In this part I wanted to find out at which biaxial strain in the (001) plane the volume per atom of TbAs (rock salt) reaches 24.532 Å³, within 0.040 Å³. To answer this I ran calculations with SevenNet-0 in SevenNet. I could only run the calculations at -2.25, -1.5, -0.75 and 0 %.

At 0 %, where I began, the value came out as 25.107 Å³.

Because stretching a crystal usually gives it more volume, and my value was too high, I tried -1.5 % next and obtained 24.550 Å³. Because this result is within the tolerance of the target, I did not need any further runs.